The aim is to identify the biaxial strain in the (11-20) plane for which ZnS (P6_3mc) exhibits a mean nearest-neighbour distance of 2.3368 Å within 0.0020 Å. The calculations employ PBEsol as implemented in VASP 6.6.1. The available runs are restricted to settings of -2.4, -1.2, 0, +1.2 and +2.4 %.

An initial calculation at 0 % yields 2.3199 Å. The value obtained so far is too low. Since stretching a crystal usually moves its atoms apart, the next run used +2.4 %, which gave 2.3361 Å. This value lies within the tolerance, and the search therefore ends after two runs.